Goal: among 15 crystals that contain gallium, one with a band gap of 5.75 eV, within 0.20 eV. The band gap is calculated per candidate with r2SCAN in the unnamed plane-wave code. Known values of the volume per atom from earlier calculations are given for all candidates in the table below.

```
candidate	structure	volume per atom (Å³)
ZnGaAs2	I-42d	22.4
AlGa2N3	I4/mmm	9.0
Al3GaO6	R3	8.8
GaN	P6_3mc	11.4
Ga4SbP3	Pmm2	22.2
Ga3BAs4	Cm	20.3
Ga4As3P	Pm	22.1
GaP	wurtzite	20.2
GaAs	rock salt	18.9
GaAl3N4	Pm	10.7
Ga4AsN3	I-42m	13.7
Ga3InN4	Pmm2	12.3
Ga4AsP3	P3m1	20.9
Ga3InAs4	I-42m	24.1
Ga3Se	Cu3Au type	20.9
```

For crystals that contain gallium, earlier results link a larger volume per atom to a smaller band gap in most cases. The choice of candidates follows this rule.

The first candidate is GaAs. Its band gap comes out as 0.00 eV. Since the value is below the target, the next choice is Al3GaO6, whose volume per atom is smaller at 8.8 Å³. The result is 5.79 eV. The result matches the target of 5.75 eV, so this is the crystal sought. The search ends after two runs.